The strain along [001] under uniaxial stress at which Mn2ZnO4 (I4_1/amd) has a volume per atom of 10.671 Å³ (tolerance 0.010 Å³) is determined from a series of PBEsol calculations with VASP. Calculations are available only at -2.4, -1.2, 0, +1.2 and +2.4 %.

The first run, at −2.4 %, gives 10.648 Å³.

The result is too low. The next setting, −1.2 %, was taken on the side indicated by the fact that stretching a crystal usually gives it more volume. It gave 10.702 Å³. The target 10.671 Å³ lies between the results for −2.4 % and −1.2 %, which are adjacent settings. Neither is within the tolerance. Of the two, −2.4 % is closer (10.648 Å³). A straight line between them gives about −1.9 % for the target.